Which of 13 crystals of three elements has a minimum direct gap of 3.389 eV, within 0.100 eV? To answer this, the minimum direct gap was calculated for one candidate at a time with PBEsol in Quantum ESPRESSO.

The formation energy of each candidate, known from earlier calculations, is listed in the following table.

| candidate | formation energy (eV/atom) |
|---|---|
| Sr2CaF6 (Immm) | −3.956 |
| Al3Ga4As7 (P1) | −0.363 |
| SrLi4N2 (I4_1/amd) | −0.512 |
| TiC2O6 (C2) | −1.712 |
| Nb2Pd3Se8 (Pbam) | −0.638 |
| ZrIrSb (half-Heusler) | −0.955 |
| Na3YCl6 (Fm-3m) | −1.920 |
| CaMgO2 (R-3m) | −2.850 |
| NaLiC2 (Imm2) | 0.249 |
| AlAuO3 (C2/c) | −1.382 |
| OsSbS (P2_1/c) | −0.323 |
| LaScO3 (P-6m2) | −3.271 |
| CdPb4Se5 (I-4m2) | −0.314 |

Since, for crystals of three elements, a higher formation energy has mostly been found together with a smaller minimum direct gap, this trend served as a guide for the choice.

To begin, CaMgO2 is taken, giving a minimum direct gap of 4.368 eV. As the value is above the target, Na3YCl6 is chosen next for its higher formation energy of −1.920 eV/atom, and it gives 3.894 eV. The linear estimate based on the last two results is a formation energy of about −0.929 eV/atom. Of the candidates not yet calculated, ZrIrSb (−0.955 eV/atom) lies nearest and yields 1.804 eV. From a straight line through the two most recent results, the target corresponds to a formation energy of roughly −1.687 eV/atom. The nearest remaining candidate, TiC2O6 (−1.712 eV/atom), gives 3.453 eV. Because this result lies within the tolerance, this crystal is the one sought, identified after four runs.